From a pool of 16 crystals of space group P-6m2 that contain sulfur, one candidate at a time is calculated with PBE in VASP 6.6.1, with the goal of finding a formation energy of -0.811 eV/atom to within 0.080 eV/atom. For each candidate, the volume per atom is already available from earlier calculations and is reported below.

| candidate | volume per atom (Å³) |
|---|---|
| Rb2HfCdS4 | 32.2 |
| Mg2TeS | 22.3 |
| BaLa3Sb3S | 40.1 |
| Ti2SeS | 16.0 |
| BaLa3As3S | 35.3 |
| V3GeS4O | 17.2 |
| Ag6CS | 17.5 |
| BaLa3P3S | 33.6 |
| In6GeS | 31.9 |
| Y2BeP2S | 25.1 |
| Fe3Se2S | 15.2 |
| Na6CS | 21.9 |
| VAu2CS | 17.1 |
| CoNiSeS | 14.1 |
| NaLiS2 | 19.8 |
| MoGeCS | 13.2 |

Among crystals of space group P-6m2 that contain sulfur, previous calculations show that a larger volume per atom generally accompanies a lower formation energy. The selection is informed by this correlation. For the first candidate, Na6CS, the calculated formation energy is 0.129 eV/atom. Since the result lies above the target, the next candidate should have a larger volume per atom. The choice is Rb2HfCdS4 (32.2 Å³), giving -0.874 eV/atom. Agreement with -0.811 eV/atom is achieved within the tolerance, identifying this crystal as the one sought.